Which of 8 crystals of space group R3m has a longitudinal speed of sound of 4.0 km/s, within 0.1 km/s? We answer this by calculating the longitudinal speed of sound of one candidate after another with PET-OMAD-S in UPET. The mean atomic mass, known beforehand for all candidates, is given in the table below.

| candidate | mean atomic mass (u) |
|---|---|
| Ga8SbP5N2 | 53.90 |
| Mg6HgTe7 | 88.54 |
| Ti4PdPt3SiSn3 | 105.61 |
| Al4Ga3As2P5 | 44.42 |
| Zn3BeCd3Se7 | 78.23 |
| CaZnGaPt | 92.57 |
| AlCuAg | 66.13 |
| In5As2P3 | 81.69 |

Among crystals of space group R3m, a higher mean atomic mass mostly goes with a lower longitudinal speed of sound, according to earlier results. The search uses this trend.

Mg6HgTe7 is calculated first and gives a longitudinal speed of sound of 3.5 km/s.

The value is too low. We therefore turn to Zn3BeCd3Se7, whose mean atomic mass is lower at 78.23 u, and obtain 4.0 km/s.

Zn3BeCd3Se7 gives 4.0 km/s, which meets the target, and the search ends.